## A worked example: setting the uniaxial stress of As (R-3m) through the strain along [1-100] under uniaxial stress

Our question concerns As (R-3m): for which strain along [1-100] under uniaxial stress is its uniaxial stress equal to 2.7 GPa, within a tolerance of 0.3 GPa? We answer it by calculation, using CP2K with PBE+D4. In the present case, a calculation can be run at -2.4, -1.2, +1.2 and +2.4 % only.

The first run, at -1.2 %, gives -1.2 GPa. The value so far is too low. We know that more stretching needs more tensile stress, so the next setting to try is +1.2 %. It gives 1.4 GPa.

Assuming a straight line through the two most recent points, we expect the target at about +2.4 %. The run at +2.4 %, the nearest available setting, gives 2.6 GPa. With this result the target is met within the tolerance. In total the search required three runs.